**A target minimum optical phonon frequency among crystals of space group R3**

To find which of 15 crystals of space group R3 has a minimum optical phonon frequency of 95 cm⁻¹ within 4 cm⁻¹, we run SevenNet-l3i5+D3(BJ) calculations in SevenNet 0.13.0, one candidate at a time. Below we list the mean atomic mass, which is already available for all candidates.

```
candidate,mean atomic mass (u)
Na2TaNbO6,42
ScAlIn2O6,40
Zn2SiSnO6,37
KLiTaNbO6,42
NaLiNbSbO6,34
Na2NbBiO6,44
Mg2HfTiO6,37
Y2ScInO6,43
Y3SbO6,48
La5ScO9,59
Mg2TiGeO6,27
AlIn3O6,47
LuAlGa2S6,53
MgCdSn2O6,47
LaScFeBiO6,54
```

Earlier work on crystals of space group R3 suggests a helpful rule for them: where the mean atomic mass is higher, the minimum optical phonon frequency is mostly lower. This guides the choice. The search opens with LaScFeBiO6, and its minimum optical phonon frequency is 90 cm⁻¹. With the result below the target, we try LuAlGa2S6, whose mean atomic mass of 53 u is lower. Its result is 69 cm⁻¹. This moves away from the target despite the rule of thumb, a reminder that the mean atomic mass is only a rough guide. We continue with LuAlGa2S6 set aside. With the result below the target, we try AlIn3O6, whose mean atomic mass of 47 u is lower. Its result is 132 cm⁻¹. The last two results, joined by a straight line, suggest a mean atomic mass of about 51 u. The closest remaining match is Y3SbO6, with 48 u, giving 96 cm⁻¹. It therefore matches the target of 95 cm⁻¹, and the search is complete.